The task is to find, among 10 crystals that contain rhodium, a crystal whose phonon-limited resistivity at 300 K is 47 μΩ cm to within 1 μΩ cm. I run r2SCAN calculations in the unnamed code for one candidate after another. For each candidate, the Drude plasma energy is known from earlier calculations and is given here.

| candidate | structure | Drude plasma energy (eV) |
|---|---|---|
| SrRhGe3 | I4mm | 4.189 |
| TaAl3Rh2 | P4mm | 2.623 |
| PtRhSi | half-Heusler | 7.169 |
| RhIr | R-3m | 9.873 |
| HfRh3 | Cu3Au type | 6.125 |
| RhW | P4/mmm | 7.237 |
| Al2NiRh | P4/mmm | 5.416 |
| Al2RhRu | Heusler | 6.476 |
| Al3Rh2Ru | P4/mmm | 4.967 |
| Rh2P | antifluorite | 6.824 |

I choose the next candidate using a trend from earlier results: in crystals that contain rhodium, a higher Drude plasma energy mostly comes with a lower phonon-limited resistivity at 300 K. I start with Rh2P, whose phonon-limited resistivity at 300 K comes out as 4 μΩ cm. To bring the value up, I go to a crystal with a lower Drude plasma energy: TaAl3Rh2 (2.623 eV). It gives 47 μΩ cm. This candidate is the one I wanted, found after two runs.